Which of 10 crystals of space group P3m1 has a maximum zone-centre phonon frequency without LO shift of 615.9 cm⁻¹, within 20.0 cm⁻¹? We answer this by calculating the maximum zone-centre phonon frequency without LO shift with RPBE in SIESTA, one candidate after the other.

We already have the mean atomic mass for all candidates, as listed here.

```
candidate   mean atomic mass (u)
CdPbTeSe                   131.5
TiWC                        81.2
AlBP2                       24.9
MgSnN2                      42.8
Al3SbAs2                    58.8
AlGaInP3                    50.7
CdHgSeS                    106.0
MgGeN2                      31.2
CdGeN2                      53.3
Cd3SnSe2S2                  84.8
```

For crystals of space group P3m1, earlier results suggest that the maximum zone-centre phonon frequency without LO shift is mostly lower when the mean atomic mass is higher. The choice of candidates follows this trend.

The search begins with Cd3SnSe2S2, whose maximum zone-centre phonon frequency without LO shift is 259.9 cm⁻¹. Too low, so we choose a lower mean atomic mass. The next candidate is MgGeN2 (31.2 u), which gives 761.9 cm⁻¹. From a straight line through the last two points, the target should lie near a mean atomic mass of 46.8 u. Among the remaining candidates, AlGaInP3 (50.7 u) is closest, and it yields 421.7 cm⁻¹. A linear estimate based on the last two results points to a mean atomic mass of about 39.6 u. The nearest candidate still available is MgSnN2, with 42.8 u. It gives 622.8 cm⁻¹. That is close enough: MgSnN2 gives 622.8 cm⁻¹. The search took four runs.